Using PET-OMat-S in UPET 0.3.1, we calculate the change in volume per atom of one candidate at a time, looking among 12 zinc-doped crystals that contain aluminium for one that gives 0.21 % within 0.05 %. The following table collects the distance to the site's neighbours of each candidate from earlier calculations.

```
candidate   crystal structure                                                                 defect  mean distance to neighbours (Å)
Al2CoRu               Heusler                                             Zn-doped, cell of 32 atoms                             2.61
BaAlGe                  P-6m2  Zn-doped, +2.25% biaxial strain in the (0001) plane, cell of 24 atoms                             2.58
VMn2Al                Heusler                                             Zn-doped, cell of 32 atoms                             2.52
TiTaNbAl9                Fmm2                                             Zn-doped, cell of 36 atoms                             2.83
AlGaCu2O4               P-3m1                                             Zn-doped, cell of 32 atoms                             1.92
NbAlO4                   Pbcn                                             Zn-doped, cell of 48 atoms                             2.07
AlGaIn2Sb4                R3m                                             Zn-doped, cell of 32 atoms                             2.69
Mg2AlAgTe4              I-42m                                             Zn-doped, cell of 40 atoms                             2.67
MnAl2FeRh4             P4/mmm                                             Zn-doped, cell of 32 atoms                             2.63
Al2NiO4                spinel                                             Zn-doped, cell of 28 atoms                             1.97
MgAl4                     P-1                                             Zn-doped, cell of 35 atoms                             2.89
AlFe3                   Fm-3m                                             Zn-doped, cell of 32 atoms                             2.48
```

A useful pattern from earlier results: among zinc-doped crystals that contain aluminium, a larger distance to the site's neighbours mostly comes with a smaller change in volume per atom. We will use this as a guide.

The first candidate is Zn-doped Al2CoRu, and its change in volume per atom comes out as 0.39 %. We are above the target, so we go to Zn-doped Mg2AlAgTe4, whose distance to the site's neighbours of 2.67 Å is larger. This gives -0.06 %. A linear estimate from the last two results suggests a distance to the site's neighbours of about 2.63 Å. Among the crystals still left, Zn-doped MnAl2FeRh4 is nearest, at 2.63 Å. Its result is 0.22 %. This is within the tolerance of the target, so this crystal is the one we were looking for.